# A crystal with a chosen Young's modulus, picked from crystals of space group Cm that contain nitrogen

This entry searches 10 crystals of space group Cm that contain nitrogen for one with a Young's modulus of 257.88 GPa, within 10.00 GPa. Candidates are calculated one by one with PET-MAD-S 1.6 in UPET.

Earlier calculations give the formation energy of each candidate:

| candidate | formation energy (eV/atom) |
|---|---|
| Ta2W3CN4 | −0.66 |
| Al2GaPN2 | −0.88 |
| AlIn5AsPN4 | −0.22 |
| Al2GaAsN2 | −0.77 |
| Ga5AsPN3 | −0.36 |
| In6PN5 | −0.08 |
| Ag3TeC3S2N3 | 0.24 |
| Al2GaSbN2 | −0.55 |
| Ga6SbN5 | −0.32 |
| Zr4HfC2N3 | −1.68 |

For crystals of space group Cm that contain nitrogen, earlier results indicate that the Young's modulus is mostly lower where the formation energy is higher. The search uses this to decide which candidate to try.

Run 1 is Al2GaSbN2. Its Young's modulus comes out as 174.27 GPa. This is too low. The next candidate is Al2GaPN2, whose formation energy is lower, at −0.88 eV/atom. It gives 219.95 GPa. Too low, so the search moves to a lower formation energy. Zr4HfC2N3 has −1.68 eV/atom and gives 376.58 GPa. The search ended without a match after three runs. The results so far and the search rule place the wanted formation energy between −1.68 eV/atom and −0.88 eV/atom. None of the untried candidates falls in that range. The closest result was that of Al2GaPN2, with 219.95 GPa.